Here we're looking for the share of S replaced by Se that gives CaS (rock salt) an entropy at 298 K of 31.6 J/(K·mol of atoms), within 0.3 J/(K·mol of atoms). The calculations are done with PBEsol in VASP 6.6.1. We can only run it at 0, 25, 50, 75 and 100 %, so those are the settings to pick from.

The first run, at 0 %, gives 27.8 J/(K·mol of atoms). Too low on the first try, and that was at the end of the range, so there is nothing further in that direction. We go to 25 %, which comes out at 29.8 J/(K·mol of atoms). The linear estimate from the last two runs puts the target at about 48 %. At 50 %, the nearest option, we get 31.6 J/(K·mol of atoms). So we're within the tolerance, and that ends the search.

Here are all the runs from above, in the order we did them.

\begin{tabular}{lr}
\hline
share replaced (\%) & entropy at 298 K (J/(K·mol of atoms)) \\
\hline
0 & 27.8 \\
25 & 29.8 \\
50 & 31.6 \\
\hline
\end{tabular}